At which biaxial strain in the (010) plane does the strain normal to the plane of HfTiO4 (P2_1/m) come to -0.63 %, within 0.10 %? This is determined below with PBE in VASP. The settings considered here are restricted to -2.4, -1.2, +1.2 and +2.4 %.

The first run, at +2.4 %, yields -1.43 %. It is known that a crystal that is stretched in a plane usually gets thinner across it. With the current value too low, the calculation was therefore repeated at -1.2 %, which yielded 0.67 %. From a straight line through the two most recent results, the target is expected at about +1.0 %. The run is made at +1.2 %, the nearest available setting, and gives -0.67 %. The result is therefore sufficiently close to the target of -0.63 %, and no further runs were needed.